This search looked for a crystal among 11 crystals of space group Pm with a minimum direct gap of 3.07 eV, within 0.09 eV. The minimum direct gap was computed one candidate at a time, with PBE in VASP 6.6.1. The table below lists the formation energy of each candidate, taken from earlier calculations.

```
candidate    formation energy (eV/atom)
Li6MoSiO8                         -2.33
Mg3Zn5Te8                         -0.57
HfTi3O8                           -3.15
GaAl3N4                           -1.17
TiSiC2                            -0.14
Zr3TiS2O6                         -2.76
Hg3PbTe2Se2                       -0.20
Mg3PbTe2Se2                       -0.84
Sc2Sb2Te5Se                       -0.73
YScGaN3                           -1.11
Zn3PbTeSe2S                       -0.51
```

Since earlier results for crystals of space group Pm mostly paired a higher formation energy with a smaller minimum direct gap, this was used to decide which candidate to try. The search began with Li6MoSiO8. Its minimum direct gap came out as 2.70 eV. The value was too low. The next candidate therefore had a lower formation energy: Zr3TiS2O6, with -2.76 eV/atom, which gave 1.71 eV. Contrary to the rule of thumb, the result for Zr3TiS2O6 was further from the target. So the formation energy was not all that counted, and I carried on with the search. Because the result was too low, the search turned to a lower formation energy. HfTi3O8, with a formation energy of -3.15 eV/atom, gave 3.07 eV. The result was within the tolerance, so this crystal was the one looked for.